The target is a net spin moment per atom of 0.199 μB, within 0.008 μB, among 8 crystals that contain strontium. The net spin moment per atom is obtained for one candidate at a time from RPBE calculations in VASP. Prior to these calculations, all structures were relaxed with PBE. The density of states near the Fermi level of each candidate is known from earlier calculations and is listed below.

<table>
<tr><th>candidate</th><th>DOS within 0.2 eV of the Fermi level (states/eV per atom)</th></tr>
<tr><td>SrRuO3 (I4/mcm)</td><td>0.407</td></tr>
<tr><td>SrCo2As2 (I4/mmm)</td><td>0.654</td></tr>
<tr><td>BaSrRu2O6 (I-42m)</td><td>0.412</td></tr>
<tr><td>SrCaCo2O4 (I4/mmm)</td><td>0.706</td></tr>
<tr><td>SrRu2PbO6 (I-42m)</td><td>0.476</td></tr>
<tr><td>Sr2ZrRuO6 (C2/m)</td><td>0.280</td></tr>
<tr><td>SrCaRu2O6 (I-42m)</td><td>0.440</td></tr>
<tr><td>SrVO3 (cubic perovskite)</td><td>0.341</td></tr>
</table>

In earlier results for crystals that contain strontium, the density of states near the Fermi level and the net spin moment per atom mostly rise together: a higher density of states near the Fermi level goes with a larger net spin moment per atom. This is used to select candidates.

The first candidate is SrRuO3, whose net spin moment per atom comes out as 0.391 μB. With the value too high, Sr2ZrRuO6 is chosen next for its lower density of states near the Fermi level of 0.280 states/eV per atom. Its result is 0.200 μB. The search is complete, since this crystal meets the target, 0.199 μB.